# Which of the crystals that contain zirconium has the density we want

Our task is to find, among 9 crystals that contain zirconium, a crystal with a density of 5.761 g/cm³, within 0.060 g/cm³. Each candidate gets its own PBE+D3(BJ) calculation in VASP.

Here is the mean atomic mass for all the candidates, known before we begin:

```json
[
  {"candidate": "ZrTi2Se3S3", "structure": "P3m1", "mean atomic mass (u)": 57.8},
  {"candidate": "ZrSnTeSe3", "structure": "P2_1/m", "mean atomic mass (u)": 95.7},
  {"candidate": "Zr2PtSnS8", "structure": "C2/m", "mean atomic mass (u)": 62.7},
  {"candidate": "ZrSe2", "structure": "P4_2/nmc", "mean atomic mass (u)": 83.1},
  {"candidate": "ZrMoTe2Se2", "structure": "P3m1", "mean atomic mass (u)": 100.1},
  {"candidate": "ZrCl", "structure": "zinc blende", "mean atomic mass (u)": 63.3},
  {"candidate": "ZrSnSe4", "structure": "P3m1", "mean atomic mass (u)": 87.6},
  {"candidate": "Zr3Se2S4", "structure": "P-3m1", "mean atomic mass (u)": 62.2},
  {"candidate": "ZrSe2", "structure": "Pa-3", "mean atomic mass (u)": 83.1}
]
```

For crystals that contain zirconium, earlier results tell us something useful: when the mean atomic mass is higher, the density is mostly higher too. So we let the mean atomic mass steer the search.

1. First up is ZrCl. It comes out at 4.494 g/cm³.
2. Too low. We move to a higher mean atomic mass and take ZrSnSe4, whose mean atomic mass is 87.6 u. It gives 5.750 g/cm³.

That is the one we want, so we stop the search after two runs.